### Determination of the pressure that yields a target mean nearest-neighbour distance in Sr2ZrTiO6 (P4/mmm)

At which pressure does the mean nearest-neighbour distance of Sr2ZrTiO6 (P4/mmm) come to 2.0935 Å, within 0.0030 Å? This is determined from rigid-ion Morse calculations carried out in LAMMPS 22 Jul 2025. The available runs are restricted to 0, 5, 10 and 15 GPa, and no intermediate settings can be computed.

The first run, at 0 GPa, gives 2.1473 Å. The current value is too high. It is known that pressure usually brings the atoms closer together. The search therefore moves to 10 GPa, which yields 2.1089 Å.

Linear estimation from the last two results places the target near 14.0 GPa. The closest setting available is 15 GPa, where the value is 2.0929 Å. Since this is within the tolerance, the search terminates here, having required three runs.